Tuning the electron mean free path at 300 K of Ag (hcp) by biaxial strain in the (0001) plane

The task is to locate the biaxial strain in the (0001) plane at which Ag (hcp) reaches an electron mean free path at 300 K of 44.9 nm, with a tolerance of 0.2 nm. Calculations were done with PBEsol in the unnamed code. Runs are available only at -0.5, 0, +0.5 and +1 %.

At 0 %, the starting point, the result is 43.6 nm. Since the value is too low and the direction is not yet known, a second run was made at +1 %. It gives 41.2 nm. Drawing a straight line through the last two results puts the target near -0.54 %. At -0.5 %, the nearest setting available, the result is 44.9 nm. This lies within tolerance of the target of 44.9 nm, and the search ends after three runs.

The table below gives every run from this memo, in order of execution.

| strain (%) | electron mean free path at 300 K (nm) |
|---|---|
| 0 | 43.6 |
| 1 | 41.2 |
| -0.5 | 44.9 |